Using PBE in the unnamed code, we seek the strain along [0001] under uniaxial stress for which the mean nearest-neighbour distance of ZrHf5N6 (P-62m) comes to 2.2838 Å, allowing a tolerance of 0.0006 Å. Runs were possible at 0, +0.75, +1.5 and +2.25 % and at no other settings, which limits the question to these points.

At 0 %, the initial run gives 2.2715 Å. The value so far was too low. Because stretching a crystal usually moves its atoms apart, the next run used +0.75 %, which gave 2.2755 Å. The straight line through the two latest points crosses the target at about +2.31 %, and the nearest available setting, +2.25 %, yields 2.2838 Å. That is close enough to the target of 2.2838 Å, and the search is complete after three runs.